The in-plane stress of HgAl2Se4 (I-4) is to be brought to -2.42 GPa, within 0.20 GPa, by adjusting the biaxial strain in the (110) plane. All runs use PBEsol in SIESTA. The admissible settings are limited to -3, -1.5, +1.5 and +3 %.

At +3 %, the initial calculation yields 2.12 GPa. At this stage the result is too high. It is known that more stretching needs more tensile stress. The search therefore moves to -1.5 %, where the value is -1.14 GPa. The straight line through the previous two results meets the target at about -3.3 %. Taking the nearest available setting, -3 %, the value obtained is -2.32 GPa. The value is sufficiently close to the target of -2.42 GPa, and the search is complete after three runs.